Search for the pressure at which Ta3VO10 (Pm) reaches a given minimum direct gap

Goal: a minimum direct gap of 1.805 eV for Ta3VO10 (Pm), within 0.009 eV, by varying the pressure. All runs use LDA in GPAW 26.7.0. Each run must use one of the following settings: 0, 3, 6 and 9 GPa.

At 0 GPa, the first calculation gives 1.670 eV. The value from the first run, made at an end of the range, is too low. The settings left all lie on one side. The next run uses 3 GPa and yields 1.747 eV. Drawing a straight line through the last two runs puts the target at about 5.3 GPa. The run at 6 GPa, nearest to it, gives 1.802 eV. That is close enough to 1.805 eV, and no further runs are made.